**Matching a set band gap across crystals of space group P2_1**

The target is a band gap of 4.011 eV, within 0.200 eV. The candidates are 12 crystals of space group P2_1. One candidate at a time is calculated with r2SCAN in the unnamed code.

The following table shows the mean nearest-neighbour distance for each candidate. The values come from earlier calculations.

| candidate | mean nearest-neighbour distance (Å) |
|---|---|
| SiGeN2O | 1.69 |
| ZnTeH4N2 | 1.35 |
| Zn2SiGeN4 | 1.82 |
| Mg2SiGeN4 | 1.85 |
| HfSiO4 | 1.72 |
| Co4Si3Ge | 2.31 |
| VP2O7 | 1.56 |
| YTaO4 | 2.03 |
| Mo2SiGe | 2.46 |
| Ni2SiGe | 2.36 |
| YNbO4 | 2.01 |
| NiPdSiGe | 2.37 |

Earlier results for crystals of space group P2_1 show a trend. Those with a larger mean nearest-neighbour distance mostly have a smaller band gap. This guides the choice of candidate. For YTaO4, the first candidate, the band gap is 3.617 eV. This is below the target. The next candidate should have a smaller mean nearest-neighbour distance. The choice is Mg2SiGeN4 (1.85 Å), which gives 4.056 eV. With this result the search is complete after two runs. This crystal is the answer.